Using PBEsol in Quantum ESPRESSO, we look for the share of I replaced by F that gives RbI (rock salt) a shear modulus of 5.86 GPa, within 0.30 GPa. Calculations are available only at the following settings: 0, 25, 50, 75 and 100 %.

The first run, at 100 %, gives 14.44 GPa. The first run used a setting at one end of the available range, and its value came out too high. Only the settings on one side of it therefore remain, and the next is 75 %, which gives 8.84 GPa. By a linear estimate from the two latest runs the target lies at about 62 %, so the next run is made at 50 %, the nearest setting available. It gives 7.00 GPa. Drawing a straight line through the last two results, we expect the target at about 35 %. The closest setting we can use is 25 %. It gives 5.98 GPa. This lies within the tolerance of the target, so the search ends after four runs.